Screening crystals that contain copper for a target onset of strong absorption

One candidate at a time, the onset of strong absorption is calculated with r2SCAN in VASP 6.6.1 until one of 12 crystals that contain copper gives 2.96 eV within 0.07 eV.

Candidates and their band gap from prior calculations:

```
candidate	structure	band gap (eV)
ZnCu2GeS4	I-4	1.034
CuBS2	I-42d	1.964
AlCuS2	P1	1.262
Zn2Cu4SiGeSe8	Amm2	0.279
ZnCu2GeS4	I-42m	0.790
VCuO3	R-3	0.707
AlCuS2	P6_3/mmc	1.753
AlCuS2	Pmn2_1	0.582
Cu2HgGeTeS3	Cm	0.203
CuSiAsS	R3m	0.403
CuSiPS	R3m	0.363
CdCu2GeSe4	I-42m	0.153
```

The choice of candidate relies on earlier results for crystals that contain copper, in which a larger band gap mostly came with a higher onset of strong absorption.

Run 1: CdCu2GeSe4. Result 1.31 eV.

Since the value is below the target, AlCuS2 (P1) follows, with its larger band gap of 1.262 eV. It gives 2.99 eV.

This crystal meets the target within tolerance, found after two runs. End of search.